To find which of 10 films with (001) faces that contain oxygen reaches an electron affinity of 5.581 eV to within 0.100 eV, candidates were calculated in turn using PBEsol as implemented in VASP 6.6.1.

Values of the band gap from earlier calculations are available for all candidates and are given in the table.

| candidate | crystal structure | film | band gap (eV) |
|---|---|---|---|
| SiGeO4(001) | P2_1 | 21.1 Å | 2.823 |
| CaO(001) | rock salt | 11.9 Å | 3.045 |
| HfNb2O6(001) | P4_2/mnm | 4.5 Å | 1.623 |
| HfSnO4(001) | P2_1/c | 8.0 Å | 2.340 |
| Ti3Se2O4(001) | – | 7 Å, Se at the surface | 0.617 |
| NaReO4(001) | I4_1/a | 8.7 Å | 3.501 |
| MgTiO3(001) | C2/m | 19.1 Å | 2.851 |
| NaClO4(001) | Cmcm | 3.6 Å | 5.513 |
| CaMgO4(001) | P2_1/c | 5.2 Å | 3.126 |
| La2O3(001) | P-3m1 | 12.1 Å | 4.004 |

The choice was guided by earlier results for films with (001) faces that contain oxygen, in which a larger band gap usually accompanied a smaller electron affinity. Starting with CaO(001), the calculation gives an electron affinity of 1.061 eV. The result lies below the target, and the search moves to a smaller band gap. For Ti3Se2O4(001) (0.617 eV) the calculation yields 5.565 eV. Its result meets the target of 5.581 eV within the tolerance, which identifies it as the crystal sought.